Among 13 crystals of space group P6/mmm, one with a density of 18.49 g/cm³, within 0.60 g/cm³, was to be found. Candidates were calculated one at a time with RPBE in VASP 6.6.1. The following table lists the mean atomic mass of each candidate, as already known:

```json
[
  {"candidate": "HfB2", "mean atomic mass (u)": 67},
  {"candidate": "Sb", "mean atomic mass (u)": 122},
  {"candidate": "Ta", "mean atomic mass (u)": 181},
  {"candidate": "Se", "mean atomic mass (u)": 79},
  {"candidate": "B", "mean atomic mass (u)": 11},
  {"candidate": "ZrB2", "mean atomic mass (u)": 38},
  {"candidate": "W", "mean atomic mass (u)": 184},
  {"candidate": "Te", "mean atomic mass (u)": 128},
  {"candidate": "TiB2", "mean atomic mass (u)": 23},
  {"candidate": "Cs", "mean atomic mass (u)": 133},
  {"candidate": "Na", "mean atomic mass (u)": 23},
  {"candidate": "Cd", "mean atomic mass (u)": 112},
  {"candidate": "Pd", "mean atomic mass (u)": 106}
]
```

Among crystals of space group P6/mmm, earlier results indicate that the density is mostly higher where the mean atomic mass is higher. This served as a guide in the search.

1. The search was started with Sb, which gave 7.17 g/cm³.
2. To bring the result up, W was taken next, as its mean atomic mass of 184 u is higher. It gave 18.17 g/cm³.

This lies within the tolerance, and the search was stopped after two runs, with this crystal as the result.